At which biaxial strain in the plane normal to [001] does the pressure of BeTe (zinc blende) come to -0.4 GPa? The answer is found by calculations with r2SCAN in the unnamed plane-wave code. A deviation of up to 0.1 GPa is accepted. Runs are possible only at the following settings: +0.5, +1, +1.5, +2, +2.5 and +3 %.

The starting setting is +1.5 %. The calculated value there is -1.0 GPa. The current value is too low. It is known that stretching a crystal lowers the pressure in it. The search therefore moves to +1 %, which gives -0.7 GPa. The linear estimate through the two latest points is +0.50 %. Rounded to an available setting, this is +0.5 %. The calculation there gives -0.4 GPa. The result matches the target of -0.4 GPa within the tolerance. No further runs are needed.